To find a crystal among 12 crystals that contain hafnium whose maximum zone-centre phonon frequency without LO shift is 342.7 cm⁻¹, within 20.0 cm⁻¹, we run MACE-MPA-0 calculations in MACE 0.3.16 for one candidate at a time.

Earlier calculations give the mean nearest-neighbour distance for every candidate, as listed in the following table.

| candidate | structure | mean nearest-neighbour distance (Å) |
|---|---|---|
| ScHf2TaO8 | I-4 | 2.013 |
| SrCaHf2O6 | Amm2 | 2.127 |
| SrHfTiPbO6 | F-43m | 2.165 |
| ZrHfN2O | I4mm | 2.047 |
| HfVN2 | Pmmn | 2.151 |
| Hf2TiC2N | P3m1 | 2.236 |
| HfTi3Se8 | C2/m | 2.543 |
| HfTiGe2O6 | Fm-3m | 2.131 |
| Hf3TaC4 | Pm-3m | 2.300 |
| KScHf2O6 | I-42m | 2.161 |
| CaHfSi2 | Amm2 | 2.633 |
| Lu2Hf2O7 | Fd-3m | 2.115 |

The choice is guided by a trend seen in earlier results for crystals that contain hafnium: a larger mean nearest-neighbour distance mostly comes with a lower maximum zone-centre phonon frequency without LO shift.

The first candidate is Lu2Hf2O7, and its maximum zone-centre phonon frequency without LO shift comes out as 800.0 cm⁻¹. Being above the target, this points to a larger mean nearest-neighbour distance, so we try CaHfSi2 at 2.633 Å. It yields 347.8 cm⁻¹. This crystal is the one we were looking for, found after two runs.